A search over crystals of space group P-6m2 for a chosen mean nearest-neighbour distance

We search 16 crystals of space group P-6m2 for a mean nearest-neighbour distance of 2.595 Å, allowing a deviation of 0.030 Å. The calculations, one candidate at a time, use PBEsol in Quantum ESPRESSO.

For each candidate we already know the mean atomic mass, as listed below.

| candidate | mean atomic mass (u) |
|---|---|
| NbRuCN | 55.00 |
| BaAlSi | 64.13 |
| TaPbSe2 | 136.52 |
| Nb4CrN5 | 49.37 |
| Sc2ZnGeN4 | 35.49 |
| MnNi3 | 57.75 |
| Cd2TeSe | 107.85 |
| KZnAs | 59.80 |
| GaInN2 | 53.14 |
| Ti2Ta3N5 | 70.86 |
| TiCrN2 | 31.97 |
| MnMo3P4 | 58.34 |
| Co3Pt2Re3 | 140.70 |
| Sc7Ti | 45.32 |
| BaAgAs | 106.71 |
| V6GePb | 73.19 |

Among crystals of space group P-6m2, earlier results show that the mean nearest-neighbour distance is mostly larger when the mean atomic mass is higher, which gives us a sensible order in which to test the candidates.

We begin the search with NbRuCN, obtaining a mean nearest-neighbour distance of 2.034 Å. The result lies below the target. Following the rule of thumb, we pick a crystal whose mean atomic mass is higher, namely Cd2TeSe (107.85 u), and obtain 2.899 Å. Since we are above the target, the next candidate should have a lower mean atomic mass. We choose V6GePb, whose mean atomic mass is 73.19 u, and get 2.591 Å. The search among the crystals is complete, since this one meets the target of 2.595 Å.